Tuning the ionisation energy of C (P6_3/mmc) by thickness of a hydrogen-capped film with (0001) faces

The thickness of a hydrogen-capped film with (0001) faces giving an ionisation energy of 3.91 eV ± 0.03 eV for C (P6_3/mmc) is sought. Runs are made with HSEsol in VASP 6.6.1. Geometries: relaxed earlier with r2SCAN. Only the settings 4.1, 8.3, 12.4 and 16.5 Å are available for calculation.

The first run is made at 12.4 Å. Result: 3.99 eV. Result too high. A second setting, 16.5 Å, is tested to fix the direction. It gives 3.92 eV. This is within the tolerance, and the search ends.